The task was to find the share of As replaced by Sb at which the longitudinal speed of sound of AlAs (zinc blende) reached 4.787 km/s, within 0.050 km/s. This was answered with calculations using PBE+D3(BJ) in SIESTA. Only the settings 0, 25, 50, 75 and 100 % were accessible to the calculations.

A first run was made at 25 %. It gave 5.555 km/s. The value was above the target. Since a single run gave no direction, we tried 75 % next, which gave 4.936 km/s. Going further in the same direction, we ran the calculation at 100 % and obtained 4.793 km/s. This was within the tolerance, and the search ended there.